Which biaxial strain in the (001) plane gives Ta2O5 (Pmmn) a minimum direct gap of 3.150 eV, within 0.020 eV? This is determined with PBEsol in VASP. The settings open to calculation are -2.4, -1.2, 0, +1.2 and +2.4 %, and no others.

Starting at 0 % gives 2.711 eV. Too low, with no direction known from one run. A second run at +2.4 % yields 2.679 eV. The result moved away from the target, so -2.4 %, on the other side, is next: 3.146 eV. The result is within the tolerance, and the search stops.